## Matching a target density within crystals that contain titanium

Which of these 11 crystals that contain titanium reaches a density of 6.7 g/cm³ (within 0.2 g/cm³)? We check one candidate after another with SevenNet-0+D3(BJ) calculations in SevenNet 0.13.0. The mean atomic mass is already known for every candidate, as listed below.

| candidate | mean atomic mass (u) |
|---|---|
| HfTiO4 (Cm) | 48.39 |
| KLaHfTiO6 (Pmm2) | 50.04 |
| BaSrTi2O6 (R3m) | 41.67 |
| TiO2 (Fd-3m) | 26.62 |
| ZrTiO4 (P2/c) | 33.85 |
| TiSi3O8 (C2/m) | 21.68 |
| CdTiO3 (R3c) | 41.65 |
| TiSi3O8 (R3m) | 21.68 |
| Zr2HfTiO8 (C222) | 44.73 |
| Sr2ZrTiO6 (Pmm2) | 41.03 |
| HfTiPb2O6 (P4/mmm) | 73.68 |

Among crystals that contain titanium, a higher mean atomic mass has mostly gone together with a higher density in earlier results, which helps guide the choice here.

The first candidate, TiSi3O8 (C2/m), gives 4.2 g/cm³.

Too low, so the next candidate should have a higher mean atomic mass. We take Sr2ZrTiO6 (41.03 u) and get 5.0 g/cm³.

The result is below the target, so we move to a higher mean atomic mass and try KLaHfTiO6, at 50.04 u. It gives 6.4 g/cm³.

That is too low, so we pick a crystal with a higher mean atomic mass next: HfTiPb2O6, whose mean atomic mass is 73.68 u. It gives 9.3 g/cm³.

We stopped here without a match. Going by the results so far and the rule we searched with, the crystal we want should have a mean atomic mass between 50.04 u and 73.68 u, but none of the untried candidates falls in that range. The closest we got was KLaHfTiO6, at 6.4 g/cm³.